## Matching a target effective electron mass within crystals of space group P-3m1

The question is which of 10 crystals of space group P-3m1 reaches an effective electron mass of 0.34 mₑ within 0.01 mₑ. Each candidate gets its own PBE calculation in FLEUR MaX-R8.1. I used structures relaxed with PBEsol as input for these calculations. Below is the minimum direct gap of each candidate, taken from earlier calculations.

```
candidate  minimum direct gap (eV)
AlGaCu2O4                    2.194
Al2InN3                      2.973
Sc2AlN3                      1.836
K2AgF3                       2.152
CaZn2P2                      1.095
CsRbI2                       3.920
LiSbTe2                      0.788
LuGa2InO6                    1.880
Sc2GaN3                      2.008
Sc2InN3                      2.118
```

For crystals of space group P-3m1, earlier results suggest that the effective electron mass is mostly larger when the minimum direct gap is larger. I pick the next candidate with this in mind. My first calculation is for AlGaCu2O4. The result is 0.55 mₑ. Too high, so I move to a smaller minimum direct gap and pick CaZn2P2 (1.095 eV). The result is 0.33 mₑ. CaZn2P2 meets the target with 0.33 mₑ, after two runs.